**A target product of resistivity and mean free path among crystals with the bcc structure**

Using the unnamed code at the PBEsol level, we looked for a crystal among 10 crystals with the bcc structure whose product of resistivity and mean free path is 7.71 ×10⁻¹⁶ Ω m², within 0.40 ×10⁻¹⁶ Ω m², one calculation at a time. The table gives the volume per atom of each candidate, taken from earlier calculations.

```
candidate	volume per atom (Å³)
Hf	21.24
Ag	16.76
Ta	17.64
Rh	13.90
Ti	16.53
Na	36.29
K	71.00
Li	20.27
Lu	27.90
Nb	17.49
```

Among earlier results for crystals with the bcc structure, those with a larger volume per atom mostly have a larger product of resistivity and mean free path, which guides the choice here.

1. We began with Hf, which gives 5.29 ×10⁻¹⁶ Ω m².
2. Below the target, hence a larger volume per atom: Lu, with 27.90 Å³, gives 7.58 ×10⁻¹⁶ Ω m².

This meets the target of 7.71 ×10⁻¹⁶ Ω m², so it is the crystal in question.